### Screening of crystals that contain iridium by formation energy

The aim is to find, among 17 crystals that contain iridium, one with a formation energy of −2.013 eV/atom within 0.080 eV/atom. Candidates are calculated one after the other with PBE in VASP. Earlier calculations give the mean nearest-neighbour distance for every candidate, as shown in the following table.

```json
[
  {"candidate": "Al4NiPtIr2", "structure": "Pm", "mean nearest-neighbour distance (Å)": 2.5161},
  {"candidate": "CoPtIr2Si4", "structure": "Pm", "mean nearest-neighbour distance (Å)": 2.3705},
  {"candidate": "IrMoTe2Se2", "structure": "P2/m", "mean nearest-neighbour distance (Å)": 2.5998},
  {"candidate": "LaIr3SiGe", "structure": "P6_3/mmc", "mean nearest-neighbour distance (Å)": 2.6310},
  {"candidate": "CuIr2S4", "structure": "spinel", "mean nearest-neighbour distance (Å)": 2.3471},
  {"candidate": "Al3CoNiIr", "structure": "P3m1", "mean nearest-neighbour distance (Å)": 2.5106},
  {"candidate": "NiIrW2", "structure": "Pmmm", "mean nearest-neighbour distance (Å)": 2.6694},
  {"candidate": "Mn4RhIr3Si4", "structure": "Pm", "mean nearest-neighbour distance (Å)": 2.4414},
  {"candidate": "Ir4SiGe3", "structure": "I4mm", "mean nearest-neighbour distance (Å)": 2.5164},
  {"candidate": "CuIrW2", "structure": "Pmm2", "mean nearest-neighbour distance (Å)": 2.7172},
  {"candidate": "Ir6Si2Ge", "structure": "P-62m", "mean nearest-neighbour distance (Å)": 2.4020},
  {"candidate": "Al5Co3Ir2", "structure": "P-6m2", "mean nearest-neighbour distance (Å)": 2.5828},
  {"candidate": "Ir2SiGe", "structure": "P2_1", "mean nearest-neighbour distance (Å)": 2.5143},
  {"candidate": "AlPd2Ir2As", "structure": "P4mm", "mean nearest-neighbour distance (Å)": 2.4465},
  {"candidate": "Nb2IrWO8", "structure": "Cmm2", "mean nearest-neighbour distance (Å)": 2.0044},
  {"candidate": "LiScIr4O8", "structure": "F-43m", "mean nearest-neighbour distance (Å)": 2.0719},
  {"candidate": "SrCaIrO4", "structure": "I4mm", "mean nearest-neighbour distance (Å)": 2.0980}
]
```

Earlier results for crystals that contain iridium show that those with a larger mean nearest-neighbour distance mostly have a higher formation energy. This trend guides the choice of candidates.

1. The first candidate is Mn4RhIr3Si4, with a formation energy of −0.553 eV/atom.
2. Above the target, the search moves to a smaller mean nearest-neighbour distance and takes Nb2IrWO8 (2.0044 Å). This gives −2.002 eV/atom.

This crystal satisfies the tolerance and is the one looked for, and the search concludes after two runs.